The question here is at which pressure the density of ScAlN2 (R3m) reaches 3.60 g/cm³, within 0.01 g/cm³. We answer it with calculations using LDA in Quantum ESPRESSO 7.5. Results can be looked up for the settings 0, 4, 8 and 16 GPa, but not for any intermediate setting.

We start at 0 GPa, which gives 3.45 g/cm³.

We know that pressure raises the density. With the value too low, the next run uses 4 GPa and gives 3.52 g/cm³.

The last two runs, joined by a straight line, point to about 8.6 GPa. The nearest available setting is 8 GPa. It gives 3.60 g/cm³.

Since this is within the tolerance, the search is complete.